This search goes through 11 crystals of space group Cm to find one whose formation energy is −0.159 eV/atom, within 0.030 eV/atom. Candidates are run one at a time with PBEsol in Quantum ESPRESSO 7.5.

The following table gives the known mean atomic mass of each candidate.

```
candidate       mean atomic mass (u)
Al3In5Sb4As2P2                 84.62
AlGaIn2P4                      56.28
K2TaNbO6                       44.80
AlGa2In2As2P3                  63.88
RbKSe3                         72.30
Al2In4As3P3                    69.24
Hf2Si3GeN8                     44.71
Zn3Sn2Te4Se                   102.29
CoCuSO                         42.63
GaIn4Sb4As                    109.10
MnCoNi2B2                      42.15
```

To choose the next candidate, the workflow relies on earlier results for crystals of space group Cm: in these, a higher mean atomic mass mostly comes with a higher formation energy. Our first calculation, for AlGaIn2P4, gives a formation energy of −0.320 eV/atom. The result is below the target. We move to a crystal with a higher mean atomic mass, AlGa2In2As2P3 at 63.88 u, and obtain −0.316 eV/atom. Too low, so we choose a higher mean atomic mass. The next candidate is Al2In4As3P3 (69.24 u), which gives −0.278 eV/atom. A linear estimate based on the last two results points to a mean atomic mass of about 86.03 u. The nearest candidate still available is Al3In5Sb4As2P2, with 84.62 u. It gives −0.152 eV/atom. This is the crystal the search was looking for.